## Biaxial strain in the (10-10) plane required for a target volume per atom in Ni3Mo2P (P6_3/mmc)

Calculations with SevenNet-l3i5, carried out in SevenNet, were used to determine the biaxial strain in the (10-10) plane at which the volume per atom of Ni3Mo2P (P6_3/mmc) equals 11.855 Å³ within 0.020 Å³. Results exist for the settings -2.25, -1.5, -0.75 and 0 % only. Intermediate settings were not computed.

The first run, at 0 %, gives 12.094 Å³. As stretching a crystal usually gives it more volume, and the value obtained so far was too high, the search continued with -1.5 %. The result was 11.907 Å³.

From the last two points, a linear estimate puts the target at roughly -1.92 %. The nearest setting is -2.25 %, where the result is 11.817 Å³. The search ends without a match. Settings -2.25 % and -1.5 % are neighbours, and their results bracket 11.855 Å³, yet both fall outside the tolerance. Linear interpolation places the target at roughly -1.93 %. The nearest result is that of -2.25 %, namely 11.817 Å³.

The following table gives all runs described above, in the order in which they were made.

| strain (%) | volume per atom (Å³) |
|---|---|
| 0 | 12.094 |
| -1.5 | 11.907 |
| -2.25 | 11.817 |